Tuning the density of states near the Fermi level of NbMo (CsCl type) by share of Nb replaced by Hf

The question here is which share of Nb replaced by Hf gives NbMo (CsCl type) a density of states near the Fermi level of 0.82 states/eV per atom, within 0.02 states/eV per atom, and we settled it with WC calculations in Quantum ESPRESSO 7.5. All structures were relaxed with r2SCAN before these calculations. The available runs are restricted to 0, 6.25, 12.5 and 25 %, and intermediate settings were not computed.

Starting at 0 %, we obtain 0.69 states/eV per atom. With the first run at an extreme setting giving too low a value, there was only one way to go, and 12.5 % was run next, giving 0.82 states/eV per atom. That is close enough to the target, 0.82 states/eV per atom, and the search stops here after two runs.